The target was a volume per atom of 11.1 Å³, within 0.5 Å³, among 9 crystals of space group I4/mmm. Calculations used PBE in VASP 6.6.1, one candidate at a time.

The candidates and their known mean atomic masses are listed below.

<table>
<tr><th>candidate</th><th>mean atomic mass (u)</th></tr>
<tr><td>Ni3Cu2</td><td>60.6</td></tr>
<tr><td>Lu2Be</td><td>119.7</td></tr>
<tr><td>Ca2Sn2N</td><td>66.3</td></tr>
<tr><td>TlB</td><td>107.6</td></tr>
<tr><td>Li2Ge2N3</td><td>28.7</td></tr>
<tr><td>BaH</td><td>69.2</td></tr>
<tr><td>Ti3B</td><td>38.6</td></tr>
<tr><td>CdTe4</td><td>124.6</td></tr>
<tr><td>Ti3W</td><td>81.9</td></tr>
</table>

Earlier results for crystals of space group I4/mmm showed that those with a higher mean atomic mass mostly had a larger volume per atom. This trend guided the choice of candidates.

The search began with TlB, which gave 17.4 Å³.

Above target, so the search moved to a lower mean atomic mass: Ti3W (81.9 u) gave 16.6 Å³.

Too high. A lower mean atomic mass was sought, and Ni3Cu2, at 60.6 u, gave 11.3 Å³.

This was the crystal sought, and the search for 11.1 Å³ ended after three runs.